For WMoS4 (P-6m2), the biaxial strain in the (0001) plane is to be found at which the minimum direct gap comes to 1.56 eV, with a tolerance of 0.03 eV. The runs are done with PBE+D3(BJ) in VASP 6.6.1. Runs can be performed at the following settings only: -2.4, -1.2, 0, +1.2 and +2.4 %.

The search is started at -1.2 %, where 1.69 eV results. This lies above the target. To see which way to go, a second run is made at 0 %, which gives 1.55 eV. The search ends at 0 %, where 1.55 eV is obtained, after two runs. Interpolation between the runs places exactly 1.56 eV at about -0.09 %.